A search among films with (11-20) faces for a given surface energy

To find a crystal among 16 films with (11-20) faces whose surface energy equals 1.8 J/m² within 0.1 J/m², we calculated the surface energy candidate by candidate using PBEsol in VASP 6.6.1.

Earlier calculations provide the mean nearest-neighbour distance for each candidate, and these values are collected in the following table.

```
candidate,crystal structure,film,mean nearest-neighbour distance (Å)
Al3Ga2AsP4(11-20),R3m,5.8 Å,2.350
TiAl(11-20),WC type,4.3 Å,2.701
Ca2SbBr(11-20),P-6m2,7.9 Å,2.981
Ta2CN(11-20),P3m1,6.5 Å,1.996
Cs2TiPCl(11-20),P-6m2,6.4 Å,2.954
Cs2PtC2(11-20),P-3m1,8.4 Å,2.136
CdSnAs2(11-20),R-3m,6.0 Å,2.684
ZrTaC2(11-20),R-3m,9.6 Å,2.170
BiSb(11-20),R3m,11.1 Å,2.913
Mg2Zn3Se2S3(11-20),R3m,5.9 Å,2.344
AlIn2Sb2N(11-20),P3m1,6.2 Å,2.353
Al3CuPt(11-20),P3m1,4.2 Å,2.502
GaInBP3(11-20),P3m1,7.5 Å,2.161
AlGa2N3(11-20),P3m1,6.3 Å,1.856
YCuO2(11-20),R-3m,3.5 Å,1.869
TaSiC2(11-20),R3m,4.8 Å,1.888
```

The choice of candidates was guided by earlier results for films with (11-20) faces, in which a larger mean nearest-neighbour distance mostly goes together with a lower surface energy.

The initial calculation, for GaInBP3(11-20), gives 0.4 J/m².

As the value lies below the target, the search continued with AlGa2N3(11-20), which has a smaller mean nearest-neighbour distance of 1.856 Å and gives 2.1 J/m².

A straight line through the last two results puts the target at a mean nearest-neighbour distance of about 1.910 Å. Of those left, TaSiC2(11-20) comes nearest (1.888 Å), and it gives 2.1 J/m².

As the value lies above the target, the search continued with Ta2CN(11-20), which has a larger mean nearest-neighbour distance of 1.996 Å and gives 1.8 J/m².

Its value matches the target of 1.8 J/m² within the tolerance, so this is the crystal that was sought.